The task was to determine the pressure that brings the lattice parameter a of ZnCd3Se4 (Pm) to 6.7889 Å within 0.0100 Å. I used PBEsol in VASP for this. As it stands, we can compute results at 0, 2, 4 and 8 GPa and at no other settings.

A first run at 0 GPa gave a value of 6.9142 Å. It is known that pressure usually shortens the lattice parameters. As the value was too high, the next run used 4 GPa, and the result was 6.7867 Å. With this result the target is met within the tolerance, after two runs.